A target volume per atom among crystals that contain zirconium

To find a volume per atom of 16.74 Å³ within 0.20 Å³ among 12 crystals that contain zirconium, the candidates are calculated one by one with PBEsol in the unnamed plane-wave code. The following table gives the known mean atomic mass of every candidate.

```
candidate             mean atomic mass (u)
Sr2ZrRuO6 (P4/mmm)                      46
ZrTiO2 (P321)                           43
Ca2ZrRuO6 (I4/m)                        37
ZrHf2AlN (Cmc2_1)                       98
ZrHfAsC (P3m1)                          89
Zr2Hf2SnO10 (R-3m)                      55
ZrTi2NbGe4O16 (I222)                    34
ZrSi3O8 (Cmmm)                          25
MgZrInNi2 (Cmmm)                        70
BaSrZrTiO6 (F-43m)                      46
ZrTiSn2O6 (R3m)                         47
BaZr2PbO6 (P4/mmm)                      62
```

The choice of candidates is guided by earlier results for crystals that contain zirconium, in which a higher mean atomic mass mostly coincides with a larger volume per atom.

Starting with Zr2Hf2SnO10, the volume per atom is found to be 10.80 Å³. Too low a value calls for a higher mean atomic mass, so ZrHf2AlN (98 u) follows. It gives 16.61 Å³. This crystal matches the target 16.74 Å³, so the search stops here after two runs.